**Search over biaxial strain in its plane for a target film height in In2PBr (single layer)**

For In2PBr (single layer) we set out to find the biaxial strain in its plane at which its film height reaches 9.253 Å, within 0.010 Å, by calculation with PET-MAD-S 1.6+D3(BJ) in UPET 0.3.1. Only the settings -1.2, 0, +1.2 and +2.4 % were available for runs, and no values between them have been computed.

A first run at 0 % yielded 9.381 Å. Since the value was above the target and one run alone gave no indication of direction, we tried +1.2 % next and obtained 9.318 Å. Drawing a straight line through the two most recent results puts the target near +2.4 %. We therefore chose +2.4 %, which is as close as the settings allow, and found 9.257 Å. The result matches the target of 9.253 Å within the tolerance, and with three runs made the search was finished.